Which biaxial strain in the (001) plane gives W4Te7Se (Pm) a density of states near the Fermi level of 0.250 states/eV per atom? A result within 0.005 states/eV per atom counts as a hit. Runs are made with r2SCAN+D3(BJ) in GPAW. The runs are limited to 0, +1.5, +3 and +4.5 %.

At +4.5 %, the first run gives 0.314 states/eV per atom.

The first run used the setting at one end of the range, and its result was too high. Only settings on one side of it are left. The next run uses +3 %. It gives 0.281 states/eV per atom.

A linear estimate from the last two runs points to about +1.6 %. We take the nearest setting, +1.5 %. The result is 0.247 states/eV per atom.

The tolerance is met. The search took three runs in total.